At which biaxial strain in the (100) plane does the density of ZrNb2N3 (Immm) reach 7.619 g/cm³? A deviation of 0.020 g/cm³ is allowed. The runs use PET-OMat-S in UPET 0.3.1. The settings at which a calculation may be performed are restricted to -2.4, -1.2, 0, +1.2 and +2.4 %.

Start at -1.2 %. The result is 7.828 g/cm³. So far the result was too high. It is known that stretching a crystal usually lowers its density. That pointed to 0 % as the next setting. The run gave 7.725 g/cm³. A straight line through the last two runs reaches the target at about +1.2 %. The nearest available setting is +1.2 %. It gives 7.618 g/cm³. This result is within the tolerance. In total the search used three runs.